The target is a minimum direct gap of 0.6 eV, within 0.1 eV. There are 8 crystals of space group P3m1 to choose from. Candidates are calculated one by one, using LDA in SIESTA. These calculations used fixed structures. They had been relaxed earlier with PBE. The mean atomic mass is already available for all candidates. The table gives it.

```
candidate	mean atomic mass (u)
Sc2GaN3	33.6
Zn3SnO4	47.4
SiGe	50.4
Al3InN4	31.5
Ga3As2P	65.0
TiSi2C3	23.3
ZrSi2C3	30.6
HfSi2C3	45.1
```

The choice is guided by earlier results. In crystals of space group P3m1, the mean atomic mass and the minimum direct gap mostly move in opposite directions. A higher mean atomic mass points to a smaller minimum direct gap.

The first calculation is for Sc2GaN3. It gives a minimum direct gap of 2.0 eV. The result is above the target. A crystal with a higher mean atomic mass is needed. Ga3As2P has a mean atomic mass of 65.0 u, and it gives 0.4 eV. This lies below the target. A lower mean atomic mass should help. SiGe is taken next, with a mean atomic mass of 50.4 u. The result is 0.6 eV. That is close enough to 0.6 eV. So this crystal is the answer. It took three runs.